Goal: pick, from 10 crystals that contain antimony, a crystal with a density of 5.514 g/cm³ within 0.100 g/cm³. The density comes from LDA runs in CP2K, one candidate at a time. The following table gives the mean atomic mass of every candidate.

| candidate | mean atomic mass (u) |
|---|---|
| AlGa6Sb7 (Imm2) | 92.7 |
| Ni2SbTe2 (P6_3/mmc) | 98.9 |
| AlGa2InSb3As (Cm) | 90.2 |
| Cs2AgSbCl6 (Fm-3m) | 70.8 |
| Al2InSbAs2 (P3m1) | 73.4 |
| GaInSbAs (R3m) | 95.3 |
| Sb4Te5Se (R-3m) | 120.4 |
| SnSb (Pmma) | 120.2 |
| NiSbTe4 (P2/m) | 115.1 |
| Sb4Te3Se3 (C2/m) | 110.7 |

Earlier results for crystals that contain antimony show that a higher mean atomic mass mostly goes with a higher density. This guides the choice of the next candidate.

1. Starting with Al2InSbAs2, we obtain 4.704 g/cm³.
2. Below target. Next comes AlGa2InSb3As, with a higher mean atomic mass (90.2 u), and the result is 5.382 g/cm³.
3. A linear estimate places the target at about 93.5 u in mean atomic mass, so we run AlGa6Sb7, whose mean atomic mass of 92.7 u is nearest. The result is 5.522 g/cm³.

That value meets the target, which identifies this crystal and ends the search.